### Finding the biaxial strain in the (001) plane that gives TiRuW2O8 (P2/m) a chosen volume per atom

The question now is at which biaxial strain in the (001) plane the volume per atom of TiRuW2O8 (P2/m) reaches 10.88 Å³, to within 0.01 Å³. I answer it with PBEsol calculations in SIESTA 5.4.2. The runs I have available cover 0, +1, +2 and +3 % and nothing in between.

I begin at +1 %, which gives 10.83 Å³.

The value so far is too low. Since stretching a crystal usually gives it more volume, I move to +3 %, which gives 10.93 Å³.

If the value changed linearly, the target would be reached at about +2.0 %. The closest available setting is +2 %. It gives 10.88 Å³.

The result lies within the tolerance of the target, so I am done after three runs.

Here I summarise all of the runs above, keeping the order in which I made them.

| strain (%) | volume per atom (Å³) |
|---|---|
| 1 | 10.83 |
| 3 | 10.93 |
| 2 | 10.88 |